We want the pressure that brings the band gap of CuCrO2 (R-3m) to 0.95 eV, with a tolerance of 0.01 eV. To find it, we run calculations with PBEsol in the unnamed code at several settings. The available settings are limited to -2, -1, 0, 0.9, 2.1, 4.5, 9 and 15 GPa.

As a starting point we take 2.1 GPa, which gives 0.86 eV. Since the result is too low and one point says nothing about the trend, we also try -2 GPa. This gives 0.98 eV. Drawing a straight line through the last two points, we expect the target near -0.97 GPa. We run the closest setting, -1 GPa, and get 0.95 eV. This is within the tolerance, so the search ends here.

The table below lists every run described above, in the order in which it was made.

\begin{tabular}{lr}
\hline
pressure (GPa) & band gap (eV) \\
\hline
2.1 & 0.86 \\
-2 & 0.98 \\
-1 & 0.95 \\
\hline
\end{tabular}